The question is which of 12 crystals that contain zinc has an effective electron mass of 0.532 mₑ, within 0.010 mₑ. Candidates were calculated one after another with PBEsol using GPAW.

The minimum direct gap of each candidate, as known from earlier calculations, is listed in the following table.

```
candidate    structure  minimum direct gap (eV)
Mg3ZnF8           Cmmm                    5.687
Zn4TeS3             Cm                    0.856
ZnSiO3            Pnma                    3.730
Zn3TeO6             R3                    1.212
ZrZn2SiO6           R3                    3.483
Zn5Te4Se           I-4                    1.190
ZnPbS2            P3m1                    1.425
MgZnSi2O6         C2/c                    4.101
Mg3Zn3Se5S        P3m1                    1.703
ZnSe          wurtzite                    1.298
Zn3Cd3Se2S4       P3m1                    1.114
Mg3ZnSi2O8        R-3m                    3.613
```

Earlier results for crystals that contain zinc show that those with a larger minimum direct gap mostly have a larger effective electron mass. This relation was used to guide the choice of candidates. The search was begun with ZnSiO3, for which 0.314 mₑ was obtained. As the value fell short of the target, Mg3ZnF8, whose minimum direct gap is larger at 5.687 eV, was calculated next and gave 0.535 mₑ. The result matches the target of 0.532 mₑ, and the search among the crystals was ended.